The aim is to find the strain along [1-100] under uniaxial stress at which the density of BaAu5 (P6/mmm) comes to 13.715 g/cm³, within 0.007 g/cm³. Calculations with r2SCAN in GPAW 26.7.0 are used for this. The runs are restricted to the settings 0, +1.5, +3 and +4.5 %. Intermediate values cannot be computed.

The search begins at 0 %, with a result of 13.737 g/cm³. The value obtained is too high. Physically, stretching a crystal usually lowers its density. The search accordingly proceeds to +3 %, with a result of 13.661 g/cm³. A linear estimate through the two latest runs gives about +0.9 %. The run at the nearest setting, +1.5 %, yields 13.720 g/cm³. Since this is within the tolerance, the search is closed, having taken three runs in total.